Using PBEsol in GPAW 26.7.0, the minimum direct gap is calculated for candidates from 11 crystals of space group R3 that contain oxygen in turn until one lies within 0.090 eV of 4.318 eV. All structures had previously been relaxed with PBE.

For each candidate, the mean atomic mass is available in advance:

| candidate | mean atomic mass (u) |
|---|---|
| MgCdGe2O6 | 38 |
| Al3InO6 | 29 |
| Sc2AlGaO6 | 28 |
| ScGa2InO6 | 40 |
| Ca2TiGeO6 | 30 |
| Ga3InO6 | 42 |
| LuAl2BiO6 | 53 |
| Sc2AlBiO6 | 42 |
| Sc3AlO6 | 26 |
| Y2AlGaO6 | 37 |
| TiZn2GeO6 | 35 |

The candidates are crystals of space group R3 that contain oxygen. For such crystals of space group R3 that contain oxygen, earlier results link a higher mean atomic mass with a smaller minimum direct gap in most cases. The choice relies on this link.

1. The search starts with ScGa2InO6, which gives 2.560 eV.
2. Below target. Next is Sc3AlO6, chosen for its lower mean atomic mass (26 u), with the result 4.376 eV.

This is within the tolerance. The search ends after two runs with this crystal.